Which biaxial strain in the (11-20) plane gives CoNiO2 (R-3m) the density of states near the Fermi level I want

This page records a search for the biaxial strain in the (11-20) plane that brings the density of states near the Fermi level of CoNiO2 (R-3m) to 0.657 states/eV per atom (tolerance 0.002 states/eV per atom), using PBEsol in SIESTA. Structure relaxation was done earlier with PBE, and I kept those structures here. Runs are possible at -2.4, -1.2, 0, +1.2 and +2.4 % and at no other settings.

At 0 % the result is 0.683 states/eV per atom. The result is too high. I made a second run at −1.2 % to find the direction, and it gives 0.714 states/eV per atom. By a straight line through the two latest results the target lies at about +1.0 %. At +1.2 %, the closest available, I get 0.663 states/eV per atom. Still short of the target in the same direction. At +2.4 % the result is 0.657 states/eV per atom. That is within the tolerance, so the search ends here.